The question is which of 10 films with (110) faces has an ionisation energy of 6.5 eV, within 0.1 eV. I calculated the ionisation energy one candidate at a time with r2SCAN+D3(BJ) in GPAW 26.7.0. Before these calculations, the geometries had already been relaxed with PBEsol.

From earlier calculations I already had the band gap of each candidate:

```
candidate     crystal structure                    film  band gap (eV)
LuAuSn(110)        half-Heusler                   4.6 Å           0.28
AlP(110)            zinc blende                   7.7 Å           1.71
InAs(110)           zinc blende                   6.5 Å           0.63
GaCuSe2(110)              I-42d                   7.9 Å           1.45
Na2BrCl(110)             P4/mmm                  14.4 Å           5.47
GaP(110)                      –  10 Å, P at the surface           1.22
SiC(110)            zinc blende        10.8 Å, H-capped           2.20
NaCl(110)             rock salt                   9.9 Å           5.13
ZnSe(110)           zinc blende                  15.9 Å           2.22
GaAgTe2(110)              I-42d                   4.5 Å           2.12
```

For films with (110) faces, earlier results show that those with a larger band gap mostly have a higher ionisation energy, so I used that to guide the choice.

The first candidate is GaAgTe2(110), and its ionisation energy comes out as 5.8 eV.

That is too low. The next candidate has a larger band gap. It is SiC(110), at 2.20 eV, and it gives 5.3 eV.

That result for SiC(110) goes against the trend, so the band gap alone doesn't decide it. I continued from this point. To bring the value up, NaCl(110) is chosen for its larger band gap (5.13 eV). Result: 6.5 eV.

NaCl(110) meets the target with 6.5 eV, after three runs.